Screening crystals of four elements for a target density

This search aimed to find, among 13 crystals of four elements, one whose density came within 0.3 g/cm³ of 2.6 g/cm³. Each candidate was calculated in turn with PBE using GPAW 26.7.0. Each candidate's mean atomic mass was available in advance and is shown in the table below.

| candidate | mean atomic mass (u) |
|---|---|
| NaMn2InS4 (I-42m) | 46.99 |
| Cd3CoNi3Ag (P4mm) | 85.01 |
| NaLaIrO4 (I4mm) | 59.73 |
| K2FeCuCl6 (P4/mmm) | 41.03 |
| HfCo3Ir3As4 (Amm2) | 111.97 |
| Zn2HgTe2S (P3m1) | 103.10 |
| NiCu3Ag2Sn2 (Pm) | 87.81 |
| NaAg3Ge2S6 (P1) | 57.02 |
| BaMnIrAs2 (I-4m2) | 106.87 |
| Na3Li2Ag3Se4 (Cm) | 60.20 |
| K2INO8 (I-4m2) | 28.92 |
| Mg2Cd3Te4Se (Cm) | 97.52 |
| Zr2Si3GeN8 (C2/m) | 32.24 |

For crystals of four elements, a higher mean atomic mass had mostly coincided with a higher density in earlier results, so candidates were selected with this in mind.

The calculation for NiCu3Ag2Sn2, the first candidate, gave 9.2 g/cm³. This was too high, so a crystal with a lower mean atomic mass was tried next: Zr2Si3GeN8, with a mean atomic mass of 32.24 u. It gave 5.0 g/cm³. To bring the value down, the search moved to a lower mean atomic mass: K2INO8, with 28.92 u, gave 2.6 g/cm³. This crystal therefore matched the target of 2.6 g/cm³, and the search was complete after three runs.